**The formation energy of crystals of space group Cmmm: selection of a crystal with the wanted value**

The formation energy is calculated with PET-MAD-S 1.6 in UPET for one candidate at a time, until one of 10 crystals of space group Cmmm gives -0.7231 eV/atom within 0.0500 eV/atom. Values of mean nearest-neighbour distance already calculated for the candidates are collected in the following table.

| candidate | mean nearest-neighbour distance (Å) |
|---|---|
| Ti3TaW4 | 2.73 |
| NbAsF | 2.30 |
| Hf2W | 2.83 |
| Nb2S5 | 2.38 |
| Mg3ZnTe4 | 2.87 |
| LiZn | 2.60 |
| MgCdF4 | 2.03 |
| NbMo3 | 2.73 |
| W3MoSi8 | 2.59 |
| ZnHg3Te4 | 2.89 |

Among crystals of space group Cmmm, a larger mean nearest-neighbour distance has mostly been found together with a higher formation energy in earlier calculations, and the search is guided accordingly.

First, Ti3TaW4 is calculated. Its formation energy is -0.0309 eV/atom.

This is too high, so a crystal with a smaller mean nearest-neighbour distance is taken next: W3MoSi8, with 2.59 Å. It gives -0.3495 eV/atom.

From a straight line through the two latest results, a mean nearest-neighbour distance of about 2.43 Å is expected. Of the remaining crystals, Nb2S5 (2.38 Å) is nearest, giving -0.7579 eV/atom.

The crystal sought is thus identified after three runs.